For HfTiO4 (I4_1md), the biaxial strain in the (001) plane that brings the volume per atom to 11.62 Å³ within 0.02 Å³ was sought through calculations with TPSS in VASP 6.6.1. No settings other than 0, +0.75, +1.5 and +2.25 % can be used in the calculations.

The calculation at +2.25 %, the first of the series, gave 11.99 Å³.
Because stretching a crystal usually gives it more volume, a value that is too high indicates on which side the next setting should lie. Accordingly, +1.5 % was tried, with a result of 11.86 Å³.
According to a straight line through the two latest results, the target lies at about +0.12 %. At 0 %, the nearest possible setting, 11.61 Å³ was obtained.
As this falls within the tolerance, no further settings were examined.

A complete list of the runs, arranged in order of execution, is given in the following table.

| strain (%) | volume per atom (Å³) |
|---|---|
| 2.25 | 11.99 |
| 1.5 | 11.86 |
| 0 | 11.61 |